# Finding the strain along [110] under uniaxial stress that gives SnPbSeS (P4/mmm) the wanted volume per atom

For SnPbSeS (P4/mmm), I'm looking for the strain along [110] under uniaxial stress that gives a volume per atom of 25.664 Å³ ± 0.030 Å³, using LDA in VASP. The settings we could run are -1, 0, +1 and +2 %. Nothing in between was computed.

Run 1 at 0 % comes out at 25.456 Å³.

Stretching a crystal usually gives it more volume. Given that the value is too low, +2 % is the sensible next setting, and it gives 25.877 Å³.

The last two runs, joined by a straight line, hit the target at roughly +1.0 %. +1 % is the nearest setting I can use, and it gives 25.666 Å³.

Good enough. The search ends here, after three runs in total.